At which pressure does GaAlN2 (Pmn2_1) attain a lattice parameter c of 5.0655 Å, within a tolerance of 0.0030 Å? Calculations with TPSS in VASP are used to answer this. Runs can be carried out at 0, 2, 4 and 6 GPa only.

Starting at 2 GPa, the value obtained is 5.0972 Å. At this stage the result is too high. It is known that pressure usually shortens the lattice parameters. The search therefore moves to 6 GPa, where the calculated value is 5.0637 Å. This result is within the tolerance, and the search ends after two runs.